This search asks which of 10 crystals that contain silicon reaches a degree of spin polarisation near the Fermi level of 55.9 %, within 2.0 %. We use optB88-vdW in SIESTA 5.4.2 and calculate one candidate at a time. Before these calculations, the structures had been relaxed with another method, PBEsol. The table below gives the known mean atomic mass of each candidate.

| candidate | structure | mean atomic mass (u) |
|---|---|---|
| La2NiSiO6 | P4/mmm | 46 |
| Co3Pd3Si2Ge | Pm | 69 |
| Mn2Ni4HgSi | R-3m | 72 |
| CdCoIrSi | P4mm | 98 |
| Mn2ZnNi4Si | R-3m | 55 |
| Mn2CdNi4Si | R-3m | 61 |
| La2MnSiO6 | P4/mmm | 46 |
| MgMn2Ni4Si | R-3m | 50 |
| Mn2Ni4AuSi | R-3m | 71 |
| CoRuSi2 | P2_1 | 54 |

Earlier results for crystals that contain silicon show that those with a higher mean atomic mass mostly have a lower degree of spin polarisation near the Fermi level. We used this to guide our choice of candidates. We begin the search with MgMn2Ni4Si and obtain a degree of spin polarisation near the Fermi level of 23.2 %. That lies below the target, so we move to La2NiSiO6, which has a lower mean atomic mass of 46 u. The calculation gives 56.6 %. That matches the target of 55.9 %, and so this crystal is the one sought. The search took two runs in total.